## Searching among films that contain arsenic for a crystal with a chosen electron affinity

The aim is to find which of 16 films that contain arsenic has an electron affinity of 4.283 eV, within 0.050 eV, calculating one candidate at a time with LDA in GPAW. The crystal structures used here had been relaxed beforehand with PBE. From earlier calculations, band gap is already known for each candidate:

```
candidate            crystal structure                     film  band gap (eV)
In5Sb2As3(110)                       –  11 Å, Sb at the surface           0.29
CdHgAsI(11-20)                     R3m                    9.2 Å           1.07
Ga3SbAs2(11-20)                   P3m1                   10.4 Å           0.60
Ga4As3P(010)                        Cm                    6.0 Å           0.36
Ga4In2SbAsP4(100)                    –   8 Å, Sb at the surface           1.11
AlGaBiAs(11-20)                    R3m                    4.3 Å           1.28
In2B2AsP3(11-20)                     –   7 Å, As at the surface           0.44
AlGa2As3(010)                     Imm2                   18.3 Å           0.87
Al4GaAsP4(010)                      Cm                    3.9 Å           2.05
AlAs(110)                  zinc blende                   10.1 Å           0.77
Al2GaAs2P(100)                    Imm2                    8.0 Å           1.20
AlGa2As2P(010)                    Imm2                    6.0 Å           0.43
InAuAsCl(100)                   Pmn2_1                    8.1 Å           0.54
Ga2In2SbAsN2(11-20)                  –   7 Å, Sb at the surface           0.21
Ga5Sb2As3(110)                       –  10 Å, Sb at the surface           0.28
AlGa3AsP3(010)                      Cm                    7.9 Å           1.19
```

Guiding the choice is a rule from earlier results for films that contain arsenic: as band gap rises, electron affinity mostly falls.

Starting with Ga4As3P(010), the calculation gives 4.909 eV. Too high. Next is AlGa3AsP3(010), whose band gap of 1.19 eV is larger, with a result of 4.382 eV. Next, AlGaBiAs(11-20) is chosen, since its band gap of 1.28 eV lies nearest to the 1.35 eV given by a straight line through the last two results. It gives 3.909 eV. The value lies below the target. A candidate with a smaller band gap is needed. Al2GaAs2P(100), at 1.20 eV, gives 4.262 eV. With this result the crystal that was looked for has been found.